Using MACE-MPA-0 in MACE 0.3.16, we searched for the biaxial strain in the (001) plane at which HfN (rock salt) has a volume per atom of 12.142 Å³, within 0.050 Å³. Only -3, -1.5, 0, +1.5 and +3 % are available as settings for the runs.

The first run, at 0 %, gives 11.648 Å³. The current result is too low. Because stretching a crystal usually gives it more volume, the search moved to +1.5 %, which gave 11.883 Å³.

From a straight line through the last two results, the target lies at about +3.2 %. At +3 %, the closest setting, the value is 12.130 Å³. This lies within the tolerance, which ends the search after three runs.